The aim is to find the biaxial strain in the (100) plane at which the volume per atom of Na3Li3CdBr8 (C2/m) reaches 25.159 Å³, within 0.050 Å³. Calculations with PBEsol in the unnamed plane-wave code are used to answer this. The choice is limited to -1.5, -0.75, 0, +0.75 and +1.5 %, because runs were possible only at these settings.

At 0 %, the first calculation gives 24.653 Å³.

Up to this point the value was too low. It is known that stretching a crystal usually gives it more volume, so the search moved to +1.5 % and obtained 25.142 Å³.

The result lies close enough to 25.159 Å³ to count as a match, and the search stopped here.